### Selecting one of the crystals of three elements by its Debye temperature

Goal: a Debye temperature of 406 K, within 9 K. Candidates: 11 crystals of three elements. Method: MACE-MPA-0 in MACE, one candidate per run. Earlier calculations give the volume per atom of each candidate:

| candidate | structure | volume per atom (Å³) |
|---|---|---|
| Si7Ge8Sn | Cm | 22.490 |
| Mg6SnO7 | R-3m | 10.551 |
| Sc3In2N5 | R3m | 15.274 |
| Sr3GaO | Pm-3m | 27.058 |
| Co2Ni9Pt | P4/mmm | 11.399 |
| MnCo5Pd2 | I4/mmm | 12.455 |
| HfCrN2 | P-3m1 | 10.678 |
| MgGeS3 | R-3 | 19.361 |
| Sc2AlSi2 | Immm | 17.536 |
| CoNi2Cu3 | Pmmm | 11.425 |
| Zn3Ni12Ge | Im-3m | 11.434 |

In crystals of three elements, volume per atom and Debye temperature mostly move in opposite directions: a larger volume per atom goes with a lower Debye temperature. Earlier results show this, and we use it here.

The search begins with Mg6SnO7, which gives 572 K. Since the result is too high, we choose a crystal with a larger volume per atom. This is Si7Ge8Sn, at 22.490 Å³. Its result is 353 K. From a straight line through the two most recent points, a volume per atom of about 19.601 Å³ is expected to meet the target. Among those left, MgGeS3 (19.361 Å³) is nearest, and its result is 336 K. MgGeS3 breaks the rule of thumb. Its result moved away from the target. Clearly volume per atom is not the only factor. We go on. Since the result is too low, we choose a crystal with a smaller volume per atom. This is Sc3In2N5, at 15.274 Å³. Its result is 398 K. So this is the crystal we were looking for.